**The Young's modulus of crystals that contain lanthanum: locating a chosen value**

Among 10 crystals that contain lanthanum, the aim is to find one with a Young's modulus of 67.9 GPa, within 8.0 GPa, by calculating the Young's modulus with MACE-MPA-0 in MACE 0.3.16 for one candidate after another.

The volume per atom of each candidate is known from earlier calculations and is listed below.

```
candidate            volume per atom (Å³)
La6In8ICl (I4/m)                    29.38
La3GaN4 (Pm-3m)                     17.16
LaSb (rock salt)                    35.35
LaV2AgO6 (P4/mmm)                   11.90
NaLaSn2O6 (P4/mmm)                  13.59
LaYAl2O6 (Fm-3m)                    10.71
Ba2LaCu2BiO7 (Pmm2)                 15.68
RbLaBi (I4/mmm)                     42.85
LaSc2N3 (P-3m1)                     13.58
LaY3Si6N8O6 (Cm)                    12.26
```

For crystals that contain lanthanum, earlier results indicate that the Young's modulus is mostly lower where the volume per atom is larger. The search uses this as a guide.

The search starts with La3GaN4, which gives 128.8 GPa. Next, because the value is too high, comes La6In8ICl, whose volume per atom of 29.38 Å³ is larger. Its result is 72.5 GPa. Since this is within the tolerance of the target value, this crystal is the one that was looked for, found after two runs.